Among 13 crystals of space group Cm, I looked for one with a minimum optical phonon frequency of 127.06 cm⁻¹ to within 4.00 cm⁻¹. The calculations were done with SevenNet-0 in SevenNet, one candidate at a time.

Earlier calculations give the volume per atom for every candidate, as follows:

| candidate | volume per atom (Å³) |
|---|---|
| Mg2Zn3O5 | 12.36 |
| Fe2CoNiB2 | 8.88 |
| Y3Sc2InN6 | 13.44 |
| MgZn5O6 | 12.38 |
| SnPb2SeS2 | 27.45 |
| Ge11Sn | 24.80 |
| Zn5Cd3Se3S5 | 23.61 |
| ScAlGa2O6 | 11.13 |
| TaNb5C3N3 | 11.21 |
| Zn3In2GeO8 | 12.28 |
| W2MoSi3Ge3 | 14.54 |
| AlIn5As3N3 | 20.75 |
| Sc2Al3InCu3O12 | 11.21 |

For crystals of space group Cm, earlier results suggest that the volume per atom and the minimum optical phonon frequency mostly move in opposite directions: a larger volume per atom tends to mean a lower minimum optical phonon frequency. I chose the candidates with this in mind.

The first candidate was MgZn5O6, with a minimum optical phonon frequency of 80.10 cm⁻¹. The result lies below the target. The next candidate was ScAlGa2O6, with a smaller volume per atom of 11.13 Å³, and it gave 103.32 cm⁻¹. A linear estimate from the last two results points to a volume per atom of about 9.85 Å³. I took Fe2CoNiB2, the nearest of those left with 8.88 Å³, and got 144.27 cm⁻¹. To answer your question: we did not find a match. The rule guiding the search, together with what we have computed, puts the volume per atom of the wanted crystal somewhere from 8.88 Å³ to 11.13 Å³. None of the candidates we have not yet tried lies in that window. The nearest result was that of Fe2CoNiB2, with 144.27 cm⁻¹.